Search over biaxial strain in the (001) plane for a set Fermi velocity in NbTeF2 (P4/mmm)

At what biaxial strain in the (001) plane does the Fermi velocity of NbTeF2 (P4/mmm) reach 4.709 ×10⁵ m/s, within 0.020 ×10⁵ m/s? Calculations with PBEsol in GPAW 26.7.0 answer this. Runs are available only at 0, +1.2, +2.4 and +3.6 %.

The first calculation is done at +1.2 %. It gives 4.557 ×10⁵ m/s. The value lies below the target. A second point is needed. At +2.4 %, the result is 4.396 ×10⁵ m/s. A straight line through the last two runs reaches the target at about +0.1 %. The nearest available setting is 0 %. It gives 4.699 ×10⁵ m/s. The result meets the target within the tolerance. No further runs are needed.

The following table collects the runs discussed above, from first to last.

```
strain (%)  mean Fermi velocity (×10⁵ m/s)
1.2                                  4.557
2.4                                  4.396
0                                    4.699
```